At which biaxial strain in its plane does the film height of GeSnTe2 (single layer) come to 2.927 Å, within a tolerance of 0.006 Å? This is established through calculations with LDA using VASP. Calculations can be performed only at the following settings: 0, +1, +2 and +4 %.

At +2 %, the first run produces a value of 2.985 Å. The result lies above the target. Since one run alone does not show which way to go, a further calculation follows at 0 %. It yields 3.043 Å. Drawing a straight line through the two most recent runs gives an estimate of about +4.0 %. Of the available settings, +4 % lies nearest, and the run there gives 2.929 Å. This value lies within the tolerance, and the search concludes.